Screening the mean nearest-neighbour distance of crystals of space group P-6m2

The question is which of 12 crystals of space group P-6m2 has a mean nearest-neighbour distance of 2.527 Å, within 0.040 Å. The mean nearest-neighbour distance is calculated with PBE in SIESTA, one candidate at a time. For all candidates, the mean atomic mass is available beforehand:

```
candidate  mean atomic mass (u)
LaY2                        106
HfVNi6                       73
CuScO2                       35
Ag2BiSb                     137
ScTi6Ta                      64
TaAlW                       131
Al3Cu3Pt2                    83
Y2MgSe4                      74
Hf2NbMoN4                    75
HfGaN2F                      59
Zr7Nb2                       92
Na2VZnO4                     28
```

Earlier results show a trend among crystals of space group P-6m2: the mean atomic mass and the mean nearest-neighbour distance mostly rise together, so a higher mean atomic mass points to a larger mean nearest-neighbour distance. The candidates are chosen accordingly. The first candidate is Na2VZnO4, with a mean nearest-neighbour distance of 1.961 Å. The next candidate, HfVNi6, has a higher mean atomic mass of 73 u, chosen because the last result was too low. Its result is 2.509 Å. This is the crystal sought, and the search ends.